A target ionisation energy among films that contain selenium

This section looks for a crystal among 9 films that contain selenium whose ionisation energy is 5.36 eV, within 0.02 eV. Candidates are calculated one after another with r2SCAN+D3(BJ) in GPAW 26.7.0. The geometries come from an earlier relaxation with PBEsol. Each candidate's band gap comes from earlier calculations and is shown in the following table.

| candidate | crystal structure | film | band gap (eV) |
|---|---|---|---|
| Cd2SeS(110) | – | 9 Å, S at the surface | 1.8 |
| GaCuSe2(110) | I-42d | 7.9 Å | 1.4 |
| ZnCd2SeS2(100) | I-4m2 | 8.1 Å | 2.0 |
| LiAsSe2(010) | Cc | 13.5 Å | 0.8 |
| NaBiSe2(11-20) | R3m | 9.8 Å | 1.7 |
| ZnSe(110) | zinc blende | 15.9 Å | 2.2 |
| CdSe(110) | – | 9 Å, Se at the surface | 1.8 |
| ZnHgSeS(11-20) | P3m1 | 8.0 Å | 1.7 |
| Cd2TeSe(110) | – | 9 Å, Te at the surface | 1.6 |

Earlier results for films that contain selenium show that those with a larger band gap mostly have a higher ionisation energy. This guides the choice of candidates.

Starting with CdSe(110), the calculation gives 5.98 eV. Too high. The search turns to LiAsSe2(010), whose band gap of 0.8 eV is smaller, and finds 5.36 eV. That makes it the crystal sought, and the search stops after two runs.